Which of 11 crystals that contain nickel has a maximum atomic spin moment of 3.5 μB, within 0.1 μB? The maximum atomic spin moment is calculated for one candidate at a time with r2SCAN in GPAW. The structures used here are those obtained from an earlier relaxation with PBEsol. For each candidate, the density of states near the Fermi level has already been calculated. These values are as follows.

| candidate | DOS within 0.2 eV of the Fermi level (states/eV per atom) |
|---|---|
| MnNi2Sn (Heusler) | 0.51 |
| Ni3AgC (Pm-3m) | 0.59 |
| AlCoNiRu (F-43m) | 0.68 |
| MnNi2Si (Heusler) | 0.52 |
| CoNiB (Ima2) | 0.70 |
| FeCoNi2 (Heusler) | 0.88 |
| FeNi3 (Cu3Au type) | 0.56 |
| MnCoNi2 (P3m1) | 0.82 |
| FeCoNiPt (Pmmm) | 0.51 |
| MnFe2Ni3 (Pmmm) | 0.60 |
| FeNi (CsCl type) | 1.28 |

In earlier results for crystals that contain nickel, the density of states near the Fermi level and the maximum atomic spin moment mostly move in opposite directions, so that a higher density of states near the Fermi level tends to accompany a smaller maximum atomic spin moment. This informs the choice of candidate.

Calculation begins with CoNiB, which gives 1.3 μB.

The result is too low, so a crystal with a lower density of states near the Fermi level is taken next: MnNi2Sn, with a density of states near the Fermi level of 0.51 states/eV per atom. It gives 3.7 μB.

Drawing a straight line through the last two points gives a density of states near the Fermi level of approximately 0.53 states/eV per atom. Among the candidates not yet calculated, MnNi2Si (0.52 states/eV per atom) is nearest, and it gives 3.5 μB.

With this result inside the tolerance, the crystal is identified and the search stops.